Which of 10 films with (110) faces has an electron affinity of 3.33 eV, within 0.08 eV? We calculate the electron affinity with r2SCAN in VASP, one candidate after another. For the structures, we rely on a prior relaxation with PBE.

For each candidate, the band gap is already known from earlier calculations:

```
candidate      crystal structure                     film  band gap (eV)
CdPdO2(110)                 Pmna                    5.3 Å          0.952
Si(110)                  diamond          5.8 Å, H-capped          1.748
PbS(110)               rock salt                    4.2 Å          2.088
Sc3In2N5(110)             I4/mmm                    4.6 Å          0.791
BaCl2(110)              fluorite                    7.7 Å          5.308
SiS2(110)                  I-42d                   12.0 Å          2.791
ScN(110)               rock salt                    6.4 Å          1.334
AlAs(110)                      –  12 Å, As at the surface          1.359
GaAs(110)                      –  10 Å, As at the surface          1.130
CuInS2(110)                I-42d                    7.9 Å          0.881
```

For films with (110) faces, earlier results link a larger band gap to a mostly smaller electron affinity, and the search relies on this link.

For the first candidate, GaAs(110), the calculation yields 4.07 eV.

This is too high, so we turn to a crystal with a larger band gap: PbS(110), with 2.088 eV, which gives 2.95 eV.

Drawing a straight line through the two latest results, we expect the target at a band gap of about 1.763 eV. We take Si(110), at 1.748 eV the closest left, and obtain 3.30 eV.

With this value within the tolerance, the search has found its crystal after three runs.